Calculations with r2SCAN in the unnamed code, made for one candidate at a time, are used to identify which of 13 crystals that contain aluminium has a Debye temperature of 383.1 K, within 10.0 K. Earlier calculations give the volume per atom of each candidate, as listed below.

| candidate | structure | volume per atom (Å³) |
|---|---|---|
| Nb4Al2CN | P-3m1 | 14.233 |
| AlBiO3 | cubic perovskite | 10.607 |
| AlCuRh | half-Heusler | 14.953 |
| AlRh | NiAs type | 13.864 |
| AlCuAg2 | P3m1 | 15.399 |
| Sc2AlInN4 | Pmmm | 10.978 |
| AlIn3Sb3P | R3m | 31.078 |
| HfZn3Al3 | R-3m | 17.875 |
| Cr4AlGa | P4/nmm | 12.296 |
| TiAl2Rh | P4/mmm | 14.719 |
| Al3AsP2 | Imm2 | 21.294 |
| Al5Sb4As | I-4 | 28.017 |
| AlCuPt | P3m1 | 13.976 |

Guided by earlier results for crystals that contain aluminium, in which a larger volume per atom mostly came with a lower Debye temperature, the search picks its candidates accordingly. First in line is AlBiO3. Its calculated Debye temperature is 575.0 K. A larger volume per atom is needed after this high result, and HfZn3Al3, at 17.875 Å³, is calculated next, giving 382.4 K. This crystal is therefore the one sought, and the search ends.